For Rh (fcc), the pressure is varied until the Fermi velocity is 6.448 ×10⁵ m/s within 0.020 ×10⁵ m/s. Each run is an r2SCAN calculation in VASP 6.6.1. We can run at 0, 5, 10 and 15 GPa, nothing in between.

A first calculation at 0 GPa yields 6.303 ×10⁵ m/s.

Since the first run was at the end of the range and already came out too low, the search can move in one direction only. 10 GPa gives 6.601 ×10⁵ m/s.

The last two runs give a linear estimate of about 4.9 GPa. Nearest available: 5 GPa, with 6.457 ×10⁵ m/s.

The search ends with this run, as the result lies within the tolerance.